Target: a c-axis product of resistivity and mean free path of 3.7 ×10⁻¹⁶ Ω m² for Ir (fcc), within 0.1 ×10⁻¹⁶ Ω m². Variable: biaxial strain in the (001) plane. Method: PBE in Elk. The geometries come from an earlier relaxation with PBEsol. Only the following settings are available: -3, -1.5, +1.5 and +3 %.

Start at +3 %. Result: 4.1 ×10⁻¹⁶ Ω m². The first run used a setting at one end of the range. Its result was too high. Only settings on one side remain. The next run uses +1.5 % and gives 3.9 ×10⁻¹⁶ Ω m². Go further in the same direction. At −1.5 %, the result is 3.4 ×10⁻¹⁶ Ω m². Neighbouring settings −1.5 % and +1.5 % bracket the target 3.7 ×10⁻¹⁶ Ω m². Both results miss the tolerance. So no available setting works. The nearest result belongs to +1.5 %: 3.9 ×10⁻¹⁶ Ω m². Interpolating linearly gives about +0.3 %.